**Adjustment of the lattice parameter b of Mg4ZnSnO6 (P2/m) through the pressure**

For Mg4ZnSnO6 (P2/m), the pressure is sought at which a lattice parameter b of 3.08 Å is obtained, with a tolerance of 0.01 Å. All runs were carried out with SevenNet-l3i5 in SevenNet. Runs are possible at 0, 2, 4 and 6 GPa only, and no other settings were considered.

The search is started at 0 GPa, which yields 3.10 Å. Because pressure usually shortens the lattice parameters, and the current value is too high, the search was moved to 2 GPa. There, 3.08 Å was obtained. Since the deviation from 3.08 Å is within the tolerance, this setting was accepted and the search was terminated after two runs.